Which of 8 crystals of four elements has an elastic constant C11 of 113.84 GPa (tolerance 10.00 GPa)? Candidates are evaluated sequentially with PET-MAD-S 1.6 in UPET 0.3.1. For each candidate, the mean nearest-neighbour distance is available from earlier calculations and is given in the table below.

| candidate | structure | mean nearest-neighbour distance (Å) |
|---|---|---|
| V2SiAs2S2 | P-6m2 | 2.39 |
| Al3Ga3Sb5As | P3m1 | 2.61 |
| Ca2InAgSe4 | I-42m | 2.68 |
| Mg2MoAs2F | P-6m2 | 2.23 |
| ScAl2InN4 | R3m | 2.13 |
| Li2PbBiP | P4mm | 2.68 |
| GaIn2As2P | P3m1 | 2.51 |
| Ti2MoSiC2 | P6_3mc | 2.20 |

Earlier results for crystals of four elements show that a larger mean nearest-neighbour distance mostly accompanies a lower elastic constant C11. This trend guides the choice of candidates.

Starting with Ca2InAgSe4, the elastic constant C11 is 42.00 GPa. The last value lies below the target. Moving to a smaller mean nearest-neighbour distance, Al3Ga3Sb5As (2.61 Å) is calculated, and 98.13 GPa is obtained. The result is too low. Next is a crystal with a smaller mean nearest-neighbour distance: GaIn2As2P, with 2.51 Å. It gives 104.24 GPa. The target of 113.84 GPa is met by GaIn2As2P, with 104.24 GPa, after three runs in total.